The aim is to find, among 11 crystals of space group I4/mmm that contain chlorine, a crystal whose volume per atom is 26.3 Å³ within 0.4 Å³. Each candidate is calculated in turn with r2SCAN in the unnamed plane-wave code.

The mean atomic mass of each candidate is already known and is listed below.

```
candidate      mean atomic mass (u)
Cd3Cl4F2                         57
Ba3In2Cl2O5                      66
ZnPb2Cl6                         77
HgPb2Cl6                         92
CdPb2Cl6                         82
Ba2Fe2Se2Cl2O                    70
K4Na2MnCl8                       36
CsAuCl3                          87
K2Na3Cl5                         32
Cs3KI2Cl2                        95
SrPb2Cl6                         79
```

Earlier results for crystals of space group I4/mmm that contain chlorine show that those with a higher mean atomic mass mostly have a larger volume per atom. This guides the choice among the candidates. For Cd3Cl4F2, the first candidate, the volume per atom is 27.3 Å³. Since the value is too high, K4Na2MnCl8 is taken next for its lower mean atomic mass of 36 u. The result is 29.5 Å³. Contrary to the expected trend, K4Na2MnCl8 lies further from the target. The mean atomic mass alone does not decide the outcome. Since the value is too high, K2Na3Cl5 is taken next for its lower mean atomic mass of 32 u. The result is 26.1 Å³. This crystal is the one that was sought. Its value matches the target of 26.3 Å³ within the tolerance.